Out of 8 crystals that contain oxygen, which one has a mean nearest-neighbour distance of 2.07 Å, within 0.02 Å? We calculate mean nearest-neighbour distance one candidate at a time with PBE in Quantum ESPRESSO. The table below gives the mean atomic mass for all candidates, known in advance.

| candidate | structure | mean atomic mass (u) |
|---|---|---|
| SiCO4 | C222_1 | 17.3 |
| YAlO3 | Pnma | 32.8 |
| ScTaO4 | I-4m2 | 48.3 |
| HfTiSiGeO8 | I-4m2 | 37.9 |
| Ba3Ru2O7 | I4/mmm | 60.5 |
| Ba2LaIrO6 | Fm-3m | 70.2 |
| ZnFeO2 | P4/mmm | 38.3 |
| La2VCrO6 | P4/mmm | 47.7 |

Looking at earlier results for crystals that contain oxygen, we see that a higher mean atomic mass usually comes with a larger mean nearest-neighbour distance. That tells us where to look. First up is HfTiSiGeO8: 1.76 Å. Too low. Next is Ba3Ru2O7, whose mean atomic mass is higher at 60.5 u, and it gives 2.21 Å. From a straight line through the last two results, the target sits at about 53.5 u in mean atomic mass. Nearest of the remaining candidates is ScTaO4 (48.3 u), which gives 2.00 Å. If you put the results so far next to the rule that guided the search, the window for mean atomic mass is 48.3 u to 60.5 u. That's where the crystal we're after should be. The trouble is that none of the remaining candidates lands there. Our nearest result is for ScTaO4: 2.00 Å.